InAgO2 (R-3m): finding the pressure that gives a chosen lattice parameter c

Using PBEsol in Quantum ESPRESSO, I searched for the pressure that brings the lattice parameter c of InAgO2 (R-3m) to 18.722 Å, within 0.010 Å. Runs can be done at 0, 5, 10 and 20 GPa and at no other setting.

The first run, at 10 GPa, gave 18.684 Å. At this point the result was too low. It is known that pressure usually shortens the lattice parameters, and that told me which side to search on. The next setting was 5 GPa, with a result of 18.747 Å. This search ended without a match. 5 GPa and 10 GPa are next to each other among the available settings, and their results enclose 18.722 Å, yet both fall outside the tolerance. I record 5 GPa as the closest, with 18.747 Å. Interpolating linearly between them puts the target at about 7.0 GPa.